Among 16 crystals that contain mercury, we look for one with a band gap of 4.49 eV, within 0.06 eV. We calculate candidates one by one with PBEsol0 in VASP. Before these calculations, we relax the crystal structures with PBE. We already know the mean atomic mass of every candidate, as the table shows.

| candidate | structure | mean atomic mass (u) |
|---|---|---|
| MgHgO2 | P3m1 | 64.2 |
| HgCdTe2 | P-4m2 | 142.1 |
| Cd4HgS5 | I-4m2 | 81.1 |
| ZnCd2HgSe2S2 | R3m | 89.1 |
| Cd2HgS3 | P3m1 | 86.9 |
| Zn2CdHgS4 | P-42m | 71.5 |
| MgHgSe2 | P3m1 | 95.7 |
| CdHgSeS | R3m | 106.0 |
| ZnHgPt2F12 | P-1 | 55.3 |
| CdHg3S4 | P-43m | 105.3 |
| HgCdTe2 | F-43m | 142.1 |
| ZnCdHg2S4 | P-42m | 88.4 |
| ZnCdHg2S4 | Cm | 88.4 |
| CdHgSeS | P3m1 | 106.0 |
| ZnHgSeS | R3m | 94.3 |
| HgCdTe2 | Ima2 | 142.1 |

For crystals that contain mercury, earlier results link a higher mean atomic mass to a smaller band gap in most cases. We let this steer the search.

First we calculate ZnCdHg2S4 (P-42m), which gives a band gap of 1.86 eV.

Since the value lies below the target, we move to a lower mean atomic mass and take MgHgO2, at 64.2 u. It yields 1.49 eV.

Contrary to the rule of thumb, MgHgO2 takes us further from the target. Clearly, the mean atomic mass is not all that counts. We need a higher value, so we choose ZnHgPt2F12, with a lower mean atomic mass of 55.3 u. Its result is 4.48 eV.

This crystal meets the requirement, and we end the search.